**Searching among films with (110) faces for a crystal with a chosen electron affinity**

Calculations at the PBE+D3 level in SIESTA are used here to find, one by one, which of 8 films with (110) faces has an electron affinity of 4.34 eV, within 0.05 eV. All structures come from an earlier relaxation with PBE. Earlier calculations already provide band gap for all candidates, summarised in this table.

| candidate | crystal structure | film | band gap (eV) |
|---|---|---|---|
| In2Si2O7(110) | C2/m | 15.7 Å | 2.019 |
| GaP(110) | zinc blende | 7.8 Å | 1.294 |
| ZnGeP2(110) | I-42d | 3.9 Å | 1.337 |
| SiGeO4(110) | C222_1 | 10.1 Å | 3.802 |
| GeSnO4(110) | I4_1md | 4.7 Å | 1.943 |
| Na2LiGaAs2(110) | Cmce | 13.9 Å | 0.714 |
| Mg2As2O7(110) | C2/m | 10.4 Å | 3.190 |
| SiO2(110) | rutile | 9.0 Å | 3.416 |

For films with (110) faces, earlier results indicate that electron affinity is mostly larger where band gap is larger. The search uses this to pick candidates.

1. Starting with GeSnO4(110), the calculation gives 6.11 eV.
2. Since the result is above the target, Na2LiGaAs2(110) is chosen next for its smaller band gap of 0.714 eV. Its result is 3.17 eV.
3. Next, GaP(110) is chosen, since its band gap of 1.294 eV lies nearest to the 1.203 eV given by a straight line through the last two results. It gives 3.93 eV.
4. Joining the last two results by a straight line gives a band gap of about 1.607 eV. ZnGeP2(110), with 1.337 eV, is nearest among those left and yields 4.34 eV.

With this result the crystal that was looked for has been found.